**Finding the strain along [111] under uniaxial stress at which SrGe2PbO6 (Fm-3m) reaches a target density**

Using SIESTA with LDA, we search for the strain along [111] under uniaxial stress that gives SrGe2PbO6 (Fm-3m) a density of 8.036 g/cm³, accepting any result within 0.008 g/cm³ of this value. Runs are available at -1.5, -0.75, 0, +0.75 and +1.5 % and at no other setting.

The search opens with a run at 0 %, which gives 8.075 g/cm³.

As the current result is too high and stretching a crystal usually lowers its density, the search continues on the side this indicates, with +1.5 %. That run gives 7.995 g/cm³.

From a straight line through the last two points, the target should lie at about +0.73 %. The closest setting that can be used is +0.75 %, which yields 8.034 g/cm³.

This lies within the tolerance around the target of 8.036 g/cm³, so the search ends here after three runs.